# Finding the pressure that gives Li4MgGeO4 (C2/m) a chosen minimum direct gap

For Li4MgGeO4 (C2/m), we look for the pressure at which the minimum direct gap comes to 1.082 eV, within 0.020 eV. Each run is a calculation with PBEsol in SIESTA. Calculations are available only at the following settings: 0, 2.5, 5 and 7.5 GPa.

At 0 GPa, the first calculation gives 0.908 eV. Since the first run already sat at one end of the range of settings and its value was too low, the remaining candidates all lie on one side of it. Of these, 2.5 GPa comes next, and it gives 1.076 eV. This is within the tolerance of the target, so the search ends here.